The question is which of 16 films that contain tin has a surface energy of 0.56 J/m², within 0.05 J/m². It is answered by calculating the surface energy of the candidates one by one, with MACE-MPA-0 in MACE. From earlier calculations, the mean nearest-neighbour distance is already available for every candidate. These values are shown below.

```
candidate        crystal structure    film  mean nearest-neighbour distance (Å)
GeSnSb2(11-20)                 R3m   9.7 Å                                2.753
Cs2SnI4Br2(110)               Imm2  13.7 Å                                3.052
FeRu2Sn(110)               Heusler   4.3 Å                                2.578
CuAuSn2(100)                  Pnnm  10.5 Å                                2.688
SnCO4(100)                     I-4   4.8 Å                                1.516
Cu2PdSn(010)                P2_1/m   6.6 Å                                2.642
SnPb4S5(010)                  Immm   8.7 Å                                2.903
MgSnO3(0001)                   R-3   4.8 Å                                1.956
Si2Sn(110)                  I4/mmm   4.7 Å                                2.599
CuAg2Sn(100)                Pmn2_1   9.2 Å                                2.815
Cu3AuSn4(10-10)              P-3m1   7.4 Å                                2.617
SrCaSn(010)                   Pnma   7.7 Å                                3.188
MoSiSn(0001)                P3_212   4.7 Å                                2.576
Si3SnC4(11-20)                P3m1   4.8 Å                                1.861
Ni2AuSn(001)                  Cmcm   8.6 Å                                2.624
NiPdSn4(101)                P4/mmm   7.3 Å                                2.720
```

The choice of candidates can be guided by earlier results for films that contain tin. In those, the surface energy was mostly lower when the mean nearest-neighbour distance was larger.

The first candidate is GeSnSb2(11-20), for which a surface energy of 0.21 J/m² is obtained. The result lies below the target. For this reason FeRu2Sn(110) is taken next, as its mean nearest-neighbour distance is smaller (2.578 Å). A value of 1.52 J/m² is obtained. The next candidate is chosen with a straight line through the last two results, which meets the target at a mean nearest-neighbour distance of about 2.706 Å. This is closest to NiPdSn4(101) (2.720 Å), which gives 0.52 J/m². With 0.52 J/m², the result for NiPdSn4(101) lies within the tolerance, so the search is finished.